For KIn2PC (P4mm), the aim is a density of 3.98 g/cm³, within 0.01 g/cm³. The question is what biaxial strain in the (110) plane gets there, and MACE-MPA-0 calculations in MACE answer it. Here the choice is restricted: a run can be set up at -2.25, -1.5, -0.75 and 0 %, but nowhere else.

Starting at 0 %, the calculation gives 3.84 g/cm³. It is well established that stretching a crystal usually lowers its density. Given that the current value is too low, -1.5 % is the natural next choice, and it yields 3.93 g/cm³.

By a linear estimate from the last two runs, the target lies near -2.33 %. The run at -2.25 %, the nearest setting available, gives 3.99 g/cm³. With that, the target of 3.98 g/cm³ is met within the tolerance after three runs.